Screening crystals of space group F-43m that contain oxygen for a target minimum direct gap

Among 15 crystals of space group F-43m that contain oxygen, I look for one with a minimum direct gap of 0.696 eV, within 0.100 eV, calculating one candidate at a time with r2SCAN in VASP 6.6.1. These values use structures that I first relax with PBE.

The table below lists the mean atomic mass of each candidate, which is already known.

```
candidate   mean atomic mass (u)
BaSrZrSnO6                  53.1
MgZnGa4O8                   35.5
RbIO4                       46.1
BeSO4                       17.5
ZrSiO4                      30.6
SrCaZrTiO6                  36.3
BaCaYAsO6                   43.7
LiScIr4O8                   67.8
HfSiO4                      45.1
BaCaLaAsO6                  48.7
TiSiO4                      23.3
CaZrHfPbO6                  61.3
GeCO4                       24.8
BaCaYBiO6                   57.1
LiGaIr4O8                   69.5
```

I let earlier results for crystals of space group F-43m that contain oxygen guide the choice. In those, the minimum direct gap is mostly smaller where the mean atomic mass is higher. For TiSiO4, the first candidate, the minimum direct gap comes out at 4.680 eV. The value is too high. Next is LiScIr4O8, with a higher mean atomic mass of 67.8 u, and it gives 1.704 eV. That is too high, so I take a crystal with a higher mean atomic mass next: LiGaIr4O8, whose mean atomic mass is 69.5 u. It gives 0.716 eV. This lies within the tolerance, so the search ends with this crystal after three runs.